The aim is a Debye temperature of 266 K (tolerance 3 K) for Cu2HgSiS4 (I-42m), to be reached by varying the share of S replaced by Se. Calculations use PET-MAD-S 1.6 in UPET. Calculations are available only at 0, 25, 50, 75 and 100 %.

The search begins at 50 %, with a result of 258 K. With the result below the target and only one point available, a run at 75 % tests the direction. It returns 247 K.

The last two results, joined by a straight line, meet the target at roughly 32 %. At 25 %, the nearest setting, the calculation yields 271 K. The target of 266 K lies between the results for the neighbouring settings 25 % and 50 %, but neither is within the tolerance. The closest is 25 %, with 271 K. Linear interpolation between the two places the target at about 35 %.